**Searching crystals that contain indium for a target effective electron mass**

The aim is to find, among 15 crystals that contain indium, one with an effective electron mass of 0.407 mₑ to within 0.010 mₑ. I compute the effective electron mass for one candidate at a time using LDA in SIESTA 5.4.2. All structures were relaxed with PBE prior to the calculations reported here. The minimum direct gap of each candidate is known from earlier calculations and is listed in the table below.

| candidate | minimum direct gap (eV) |
|---|---|
| AlIn2BN4 (Pm) | 0.89 |
| ScInN2 (C2/m) | 1.18 |
| Y2GaInO6 (P-6m2) | 2.34 |
| In2HgS4 (P-42m) | 0.97 |
| Sc2AlIn3N6 (Cm) | 1.27 |
| AlGa3InN5 (R3m) | 0.91 |
| Sc2InN3 (Immm) | 1.53 |
| AlInS3 (R3c) | 1.34 |
| AlIn5P6 (Pm) | 0.72 |
| Na2In2GeS6 (Cc) | 2.06 |
| GaInO3 (C2/m) | 1.22 |
| Sc2AlInN4 (I-4m2) | 1.44 |
| Sc3InN4 (C2/m) | 1.37 |
| V3In3N8 (Pm) | 1.29 |
| Sc4AlInN6 (C2/m) | 1.05 |

Earlier results for crystals that contain indium show that those with a larger minimum direct gap mostly have a larger effective electron mass. I use this trend to guide the choice of the next candidate. For the first candidate, ScInN2, the calculation gives 0.155 mₑ. The result falls short of the target. I therefore choose Sc2InN3, whose minimum direct gap is larger at 1.53 eV, and obtain 0.404 mₑ. Sc2InN3 meets the target with 0.404 mₑ, reached after two runs.